The aim is to locate the biaxial strain in its plane for which the band gap of ZrTiS6 (single layer) comes to 1.26 eV within 0.01 eV, using LAK in VASP. These calculations start from structures that had already been relaxed with PBEsol. We can run the calculation at 0, +1.5, +3 and +4.5 % and at no other setting.

The search begins at 0 %, which gives 1.12 eV.
The first run used the setting at the very end of the range, and its result was too low, so the search continued with the settings on the only side left, beginning with +1.5 %. It gave 1.17 eV.
A linear estimate from the last two results points to roughly +4.2 %. Running at +4.5 %, the nearest setting to that, gives 1.26 eV.
That falls within the tolerance, so no further runs are needed.